Runs with LAK in VASP are used to locate the shear strain between [110] and [001] at which the Fermi velocity of FeO (rock salt) equals 3.31 ×10⁵ m/s, within 0.01 ×10⁵ m/s. Runs can be set up at 0, +1.5, +3 and +4.5 %. Intermediate settings are not possible.

Initial setting 0 %. Result: 3.34 ×10⁵ m/s. The starting setting was the end of the available range, and its value was too high. The search can move in one direction only. Next: +1.5 %, giving 3.31 ×10⁵ m/s. That meets the target 3.31 ×10⁵ m/s within tolerance. Search stopped after two runs.